Among 15 crystals of the CsCl type, the search is for one with a density of 7.4 g/cm³ within 0.3 g/cm³, using r2SCAN calculations in the unnamed code, one candidate at a time.

Known in advance, the mean atomic mass of the candidates is shown below.

```
candidate  mean atomic mass (u)
MnS                       43.50
NiSb                      90.23
RbCl                      60.46
AuCl                     116.21
CsCl                      84.18
CO                        14.00
SnO                       67.35
CsI                      129.91
PtGe                     133.86
TiSb                      84.81
CsBr                     106.41
PbTe                     167.40
ZrB                       51.02
KI                        83.00
SrMg                      55.96
```

Among crystals of the CsCl type, a higher mean atomic mass has mostly gone with a higher density in earlier results. The choice of candidates follows this trend.

First in line is PbTe, whose density is 8.8 g/cm³.

The value lies above the target, so the search turns to a lower mean atomic mass and takes PtGe, at 133.86 u. This gives 14.1 g/cm³.

Against the rule of thumb, PtGe takes the result further from the target. The mean atomic mass alone does not decide, and the search goes on. Since the result is above the target, the next candidate has a lower mean atomic mass. The choice is SrMg (55.96 u), which gives 2.5 g/cm³.

The last two results, joined by a straight line, point to a mean atomic mass near 88.87 u. Next is NiSb, whose mean atomic mass of 90.23 u is closest, and it gives 8.9 g/cm³.

Drawing a straight line through the two latest results gives a mean atomic mass of about 82.20 u. Among the remaining crystals, KI (83.00 u) is nearest, with a result of 3.5 g/cm³.

The value lies below the target, so the search turns to a higher mean atomic mass and takes TiSb, at 84.81 u. This gives 7.1 g/cm³.

Its value matches the target of 7.4 g/cm³ within the tolerance, so the search ends here.